This search looks for a crystal with a density of 6.079 g/cm³, within 0.200 g/cm³, among 14 crystals that contain niobium. Each candidate in turn gets a PBE calculation in the unnamed code.

For all candidates, the mean atomic mass is available beforehand, as listed below.

```
candidate    structure  mean atomic mass (u)
Nb3Co3Ni5           Cm                    68
NbWO4          P-42_1m                    57
HfNbN2           P-6m2                    75
Zr2NbMoC4         C2/m                    52
LiNbS3             R3c                    39
Hf3NbO8          I-42m                    63
SrLi2Nb2O7      I4/mmm                    33
Hf2TiNbSi4        Pmmm                    76
TiNbAl2Ru4        R-3m                    75
Y2HfNbO7            Cm                    51
TaNb2N3          P-6m2                    68
NbCr2WN2        P4/nmm                    68
TaNbAl2N4O2         P1                    42
LuNbGe2O8        I-4m2                    45
```

For crystals that contain niobium, earlier results indicate that the mean atomic mass and the density mostly rise together. The search therefore picks candidates by their mean atomic mass.

For the first candidate, Zr2NbMoC4, the calculation yields a density of 7.373 g/cm³. Since the value is too high, the next choice is LuNbGe2O8, with a lower mean atomic mass of 45 u. The calculation returns 6.217 g/cm³. This meets the target of 6.079 g/cm³, and the search stops after two runs.